# Steering the density of CuBS2 (I-42d) with the biaxial strain in the (001) plane

Which biaxial strain in the (001) plane puts the density of CuBS2 (I-42d) at 4.101 g/cm³, allowing 0.009 g/cm³ either way? Runs with PET-OMAD-S in UPET provide the answer. Runs were possible at a fixed set of values, namely -2.4, -1.2, 0, +1.2 and +2.4 %.

At 0 %, the first calculation yields 4.180 g/cm³.

So far the value is too high. Physics tells us that stretching a crystal usually lowers its density. That points the search toward +2.4 %. The run there gives 4.095 g/cm³.

This result is close enough to the target of 4.101 g/cm³. The search is over after two runs.